The task is to find the biaxial strain in the (100) plane that brings the in-plane stress of Sc2Ge2O7 (C2/m) to 2.648 GPa, within 0.500 GPa. Each run is a calculation with optB88-vdW in CP2K 2026.2. Only the settings -3, -1.5, +1.5 and +3 % can be computed. Values between them are not available.

The first run, at -1.5 %, gives -2.797 GPa. So far the result is too low. It is known that more stretching needs more tensile stress. The search therefore moves to +1.5 %. The value there is 2.796 GPa. The result is close enough to 2.648 GPa. The search is complete after two runs. By interpolation, the setting for exactly 2.648 GPa is about +1.42 %.